**Matching a wanted change in volume per atom within point defects in crystals that contain nitrogen**

Which of 11 point defects in crystals that contain nitrogen has a change in volume per atom of 2.744 %, within 0.300 %? The change in volume per atom is calculated for one candidate at a time with PET-MAD-S 1.6 in UPET 0.3.1.

The following table gives the distance to the site's neighbours of the candidates, as obtained in earlier calculations.

\begin{tabular}{lrrr}
\hline
candidate & crystal structure & defect & mean distance to neighbours (Å) \\
\hline
Sc2InN3 & P-3m1 & Cd-doped, cell of 48 atoms & 2.37 \\
Sc2AlN3 & I4/mmm & 16.7\% Se & 2.73 \\
GaIn6BN8 & P-42m & 16.7\% Sn & 2.07 \\
TiN & rock salt & In-doped, cell of 32 atoms & 2.20 \\
CrMoCN & P-6m2 & Si-doped, cell of 32 atoms & 2.29 \\
TaNbCN & P3m1 & 11.1\% F & 2.35 \\
La2TiMoN4 & P-6m2 & C-doped, cell of 32 atoms & 2.37 \\
NbMoCN & P3m1 & O-doped, cell of 36 atoms & 2.29 \\
ZrHf2CN2 & P3m1 & Cl-doped, cell of 24 atoms & 2.49 \\
HfTi3N4 & R-3m & Zr-doped, cell of 32 atoms & 2.21 \\
WMoN2 & P6\_3/mmc & 25\% Sn & 2.66 \\
\hline
\end{tabular}

The choice of candidates is guided by earlier results for point defects in crystals that contain nitrogen: there, a larger distance to the site's neighbours mostly comes with a larger change in volume per atom.

The first calculation is for Zr-doped HfTi3N4. Its change in volume per atom comes out as 1.774 %. To bring the value up, the next candidate should have a larger distance to the site's neighbours. The choice is O-doped NbMoCN, at 2.29 Å, which gives -0.193 %. The result for O-doped NbMoCN moved away from the target, against the rule of thumb, so the distance to the site's neighbours is not all that decides the outcome. The search continues. Because the value is too low, the search turns to TaNbCN with 11.1% F, which has a larger distance to the site's neighbours (2.35 Å). The calculation gives 0.541 %. The last two results, joined by a straight line, meet the target at a distance to the site's neighbours of about 2.53 Å. Of the remaining crystals, Cl-doped ZrHf2CN2 (2.49 Å) is closest. It gives 2.933 %. That meets the target of 2.744 % within the tolerance, and the search stops after four runs.